Which crystal, of 9 crystals of space group P3m1, reaches a mean nearest-neighbour distance of 2.190 Å, within 0.030 Å? Candidates are calculated singly with AM05 in SIESTA.

Known mean atomic mass of the candidates:

```
candidate    mean atomic mass (u)
ZrSiGe2O8                    32.7
Zn3SnO4                      47.4
Pb2TeSe                     155.2
TiTa3N2                     103.1
Ti3Mo3Si2C4                  44.6
RbTlSnF6                     58.1
Ga2SbAs                      84.0
TaNbC                        95.3
ZnGeN2                       41.5
```

The choice is guided by earlier results for crystals of space group P3m1: where the mean atomic mass is higher, the mean nearest-neighbour distance is mostly larger as well.

First: RbTlSnF6. Result: 2.231 Å. Above the target. Ti3Mo3Si2C4 has a lower mean atomic mass, 44.6 u, and gives 2.193 Å. This crystal meets the target of 2.190 Å, and the search ends after two runs.